Minimum direct gap of BaTiO3 (P4mm) as a function of biaxial strain in the (110) plane

For BaTiO3 (P4mm), we look for the biaxial strain in the (110) plane that brings the minimum direct gap to 2.18 eV, to within 0.02 eV, using PBEsol calculations in the unnamed code. The available settings are limited to -2.4, -1.6, -0.8 and 0 %.

The first run, at 0 %, gives 2.22 eV. Run one used an extreme setting, and its value was too high. That leaves settings on one side only, and -1.6 % comes next, giving 2.01 eV.

One result is on each side of the target, at -1.6 % and 0 %. The run at -0.8 % in between comes out at 2.12 eV. None of the available settings works. Results for -0.8 % and 0 % lie on either side of 2.18 eV, and there is no setting in between. Of the two, 0 % is closer at 2.22 eV, and a straight-line estimate reaches 2.18 eV at about -0.32 %.